Finding the biaxial strain in the (010) plane for a set volume per atom in Ga2O3 (C2/m)

The search varies the biaxial strain in the (010) plane until the volume per atom of Ga2O3 (C2/m) matches 11.350 Å³ within 0.020 Å³, using GFN1-xTB in tblite. Only the settings 0, +1, +2 and +3 % are available for this search.

The first run, at 0 %, gives 11.182 Å³. So far the result is too low, and stretching a crystal usually gives it more volume. The next run therefore uses +1 % and yields 11.341 Å³. This result is close enough to 11.350 Å³, and the search ends after two runs.